**Data for films that contain selenium: locating a given electron affinity**

Among 13 films that contain selenium, one with an electron affinity of 4.12 eV is wanted, to within 0.06 eV. The electron affinity is obtained for each candidate in turn with PBEsol, using GPAW. Earlier calculations provide the band gap of every candidate, as listed in the following table.

| candidate | crystal structure | film | band gap (eV) |
|---|---|---|---|
| Y4TeSeC2(11-20) | – | 7 Å, Te at the surface | 0.7 |
| CdSe(110) | zinc blende | 6.4 Å | 1.5 |
| Rb2Se3(110) | Cmc2_1 | 18.7 Å | 0.8 |
| LiAsSe2(010) | Cc | 13.5 Å | 0.6 |
| ZnHgSeS(11-20) | P3m1 | 8.0 Å | 1.3 |
| Cd5HgTe3Se3(010) | Cm | 13.4 Å | 0.8 |
| PdSeS(010) | P2_1/c | 5.8 Å | 0.5 |
| TlAgSe2(11-20) | R3m | 6.5 Å | 0.2 |
| InAgSeS(11-20) | R3m | 3.8 Å | 2.5 |
| OsSe2(001) | Pa-3 | 8.9 Å | 0.3 |
| MgSe(10-10) | wurtzite | 18.3 Å | 2.5 |
| Zn2TeSe(11-20) | R3m | 8.3 Å | 1.7 |
| Zn2HgTe2Se(11-20) | P3m1 | 4.3 Å | 1.9 |

Earlier results for films that contain selenium show that those with a larger band gap mostly have a smaller electron affinity. This trend, which holds for films that contain selenium, guides the choice of candidates. For LiAsSe2(010), the first candidate, the electron affinity comes out at 4.62 eV. Since the result exceeds the target, ZnHgSeS(11-20) is chosen next for its larger band gap of 1.3 eV. Its value is 4.36 eV. The last two results, taken on a straight line, point to a band gap of about 1.9 eV. Of those still untried, Zn2HgTe2Se(11-20) (1.9 eV) lies closest, and it gives 3.49 eV. A linear estimate from the last two results places the target at a band gap of about 1.5 eV. The nearest remaining candidate is CdSe(110), at 1.5 eV, which yields 4.15 eV. This is the crystal sought, as its value is close enough to 4.12 eV.